# Crystals that contain gallium with a chosen formation energy

Among 13 crystals that contain gallium, one is wanted with a formation energy of -1.934 eV/atom, give or take 0.100 eV/atom. The formation energy comes from PBE+U calculations in VASP, run for one candidate at a time. The table below lists the volume per atom of each candidate, taken from earlier calculations.

| candidate | volume per atom (Å³) |
|---|---|
| SrGd2Ga3Ag8 (C2/m) | 21.26 |
| Gd5Ga11Ni6 (Cmmm) | 17.43 |
| GdGaIn5Pt3 (Pmmn) | 21.70 |
| Ga2Fe2Sb2O9 (Pbam) | 13.70 |
| Ba2VGaO6 (Fm-3m) | 12.72 |
| EuAl3GaRh (Pmma) | 19.24 |
| GdAl8Ga2Fe2 (Cmcm) | 15.74 |
| V3Ga2InO9 (P2_1) | 11.69 |
| GdGaSb2 (P6/mmm) | 26.32 |
| EuGa6Fe2Pt4 (Immm) | 16.43 |
| GaFeF5 (Cmcm) | 13.30 |
| Gd3Ga2Cu6 (Im-3m) | 17.80 |
| GaNi2BiO6 (R3) | 11.26 |

For crystals that contain gallium, earlier results point to a simple pattern: the volume per atom and the formation energy tend to rise together. A larger volume per atom mostly means a higher formation energy, and the choice follows from that.

The first candidate is EuAl3GaRh, and its formation energy comes out as -0.586 eV/atom.

Since the result is above the target, a crystal with a smaller volume per atom comes next. Ba2VGaO6, at 12.72 Å³, gives -2.734 eV/atom.

A linear estimate based on the last two results gives a volume per atom of about 15.15 Å³. Since GdAl8Ga2Fe2 is nearest among those left, at 15.74 Å³, it is calculated next and gives -0.326 eV/atom.

A straight line through the last two results puts the target at a volume per atom of about 13.72 Å³. Of the candidates left, Ga2Fe2Sb2O9 comes nearest, at 13.70 Å³, and gives -1.907 eV/atom.

The result falls within the tolerance, so this crystal is the answer and no more candidates need checking.